Crystals that contain aluminium selected by basal-plane phonon-limited electron mobility at 300 K

This section identifies which of 12 crystals that contain aluminium has a basal-plane phonon-limited electron mobility at 300 K of 3306 cm²/(V s), within 200 cm²/(V s). The basal-plane phonon-limited electron mobility at 300 K is calculated for one candidate at a time with r2SCAN in VASP. Mobilities combine HSE06 bands (VASP) with GGA electron–phonon couplings (Quantum ESPRESSO).

Values of effective electron mass for the candidates, obtained in earlier calculations, are collected in the table below.

| candidate | structure | electron mass (mₑ) |
|---|---|---|
| AlAs | wurtzite | 0.31 |
| Al2InAs3 | P3m1 | 0.10 |
| AlPSe4 | I-4 | 0.66 |
| AlGa2As3 | P3m1 | 0.08 |
| Al4C3 | R-3m | 0.35 |
| Al2InP3 | P3m1 | 0.35 |
| AlGa2P3 | P3m1 | 0.38 |
| AlN | wurtzite | 0.31 |
| AlGaInP3 | P3m1 | 0.14 |
| AlAgTe2 | P-4m2 | 0.14 |
| AlGa2Sb3 | P3m1 | 0.04 |
| Y2AlInN4 | P3m1 | 0.19 |

The choice of candidates rests on a trend seen in earlier results for crystals that contain aluminium, where a larger effective electron mass mostly comes with a lower basal-plane phonon-limited electron mobility at 300 K. Calculated first, Y2AlInN4 has a basal-plane phonon-limited electron mobility at 300 K of 561 cm²/(V s). This is too low, so a crystal with a smaller effective electron mass is taken next: Al2InAs3, whose effective electron mass is 0.10 mₑ. It gives 3388 cm²/(V s). This crystal is therefore the one sought, and the search ends.